We seek, among 14 point defects in crystals that contain tungsten, a crystal with a change in volume per atom of 1.180 %. A deviation of 0.100 % is accepted. Each candidate is calculated separately with PBE+D3(BJ), using GPAW 26.7.0. Each candidate's distance to the site's neighbours is available from earlier calculations. These values appear in the table that follows.

| candidate | crystal structure | defect | mean distance to neighbours (Å) |
|---|---|---|---|
| WMoSeS3 | P3m1 | Bi-doped, cell of 36 atoms | 2.893 |
| WMoTeS3 | P3m1 | Re-doped, cell of 24 atoms | 2.545 |
| WTeSe | P-6m2 | Nb-doped, cell of 24 atoms | 2.756 |
| W4Te3S5 | P3m1 | Mo-doped, cell of 36 atoms | 2.436 |
| W3MoSe4S4 | P-6m2 | 8.33% P | 2.411 |
| WMoSe4 | P-6m2 | Al-doped, cell of 24 atoms | 2.529 |
| TaWSe2S2 | P3m1 | 12.5% P | 2.442 |
| TaNbW2S8 | Pmm2 | 6.25% Bi | 2.990 |
| WMo3Se4S4 | P3m1 | 25% P | 2.405 |
| NbW2MoS8 | P-6m2 | As-doped, cell of 36 atoms | 2.552 |
| WTeS | P-6m2 | Bi-doped, cell of 24 atoms | 2.872 |
| W4Se5S3 | P3m1 | Ta-doped, cell of 36 atoms | 2.555 |
| W3MoSeS7 | P3m1 | Sb-doped, cell of 48 atoms | 2.772 |
| NbWTe2Se2 | P-6m2 | Sb-doped, cell of 24 atoms | 2.954 |

For point defects in crystals that contain tungsten, earlier results indicate that the distance to the site's neighbours and the change in volume per atom tend to rise together. This informs which candidate to try.

A first calculation, for WMo3Se4S4 with 25% P, gives a change in volume per atom of -1.936 %. The value is too low. A larger distance to the site's neighbours is called for, so Sb-doped NbWTe2Se2 comes next (2.954 Å). The result is 2.940 %. A straight line through the two latest results suggests a distance to the site's neighbours of about 2.756 Å. Since Nb-doped WTeSe lies nearest, at 2.756 Å, it is calculated next. The value is 0.976 %. A linear estimate from the last two results points to a distance to the site's neighbours near 2.777 Å. The closest candidate left is Sb-doped W3MoSeS7, with 2.772 Å. Its value is 0.576 %. This result for Sb-doped W3MoSeS7 runs against the rule of thumb. Other factors besides the distance to the site's neighbours play a part. The search proceeds. Since the value was below the target, we chose a crystal with a larger distance to the site's neighbours. The choice was Bi-doped WTeS, at 2.872 Å, which gave -0.086 %. Against expectation, Bi-doped WTeS moved away from the target. The distance to the site's neighbours is a useful guide, but not a complete one. We proceed. To bring the value up toward the target, a larger distance to the site's neighbours was tried: Bi-doped WMoSeS3, at 2.893 Å, which gave 1.152 %. This is the crystal we were looking for.